### Search over biaxial strain in the (001) plane for a specified volume per atom of NbVO5 (Cm)

The task is to find the biaxial strain in the (001) plane at which the volume per atom of NbVO5 (Cm) reaches 12.823 Å³, to within 0.020 Å³. Calculations with PET-OMAD-S in UPET 0.3.1 are used to answer it. For this study, calculations are possible at -1.5, 0, +1.5 and +3 % and at no other setting.

We began at 0 %, which gives 12.991 Å³.

The result stands too high, and stretching a crystal usually gives it more volume. On that basis -1.5 % is chosen next and gives 12.819 Å³.

The value falls within tolerance, which concludes the search after two runs.

An interpolation between the results places an exact 12.823 Å³ at about -1.47 %.